At which strain along a shortest lattice vector under uniaxial stress does the band gap of InTeI (single layer) come to 2.59 eV, to within 0.01 eV? Calculations with HSE06@PBE in GPAW are used to answer this. All structures used here were previously relaxed with PBE. Calculations are available only at the following settings: 0, +0.75, +1.5 and +3 %.

The search begins at +0.75 %, where the result is 2.71 eV.

The value is too high, and one run alone does not indicate how the setting should change. A second calculation at 0 % yields 2.72 eV.

Since the value moved away from the target, the next setting, +1.5 %, is chosen on the other side. The result is 2.69 eV.

The change went the right way but fell short of the target. The setting is therefore moved further, to +3 %, where the result is 2.59 eV.

This lies within the tolerance around the target of 2.59 eV, and the search ends after four runs.